For ZnSe (P6_222), the share of Zn replaced by Cd is to be found at which the density comes to 6.077 g/cm³, with a tolerance of 0.020 g/cm³. The runs are done with HSE06 in the unnamed plane-wave code. The runs are restricted to 0, 33.3, 66.7, 83.3 and 100 %.

The first run is made at 33.3 %, and 5.936 g/cm³ is obtained. This is too low, and with one run it is not yet known which way to go. A second run is made at 0 %, giving 5.744 g/cm³. The linear estimate from the last two runs is about 58 %. At 66.7 %, the closest setting available, 6.086 g/cm³ is obtained. With this, the target of 6.077 g/cm³ is met within the tolerance, and the search is ended.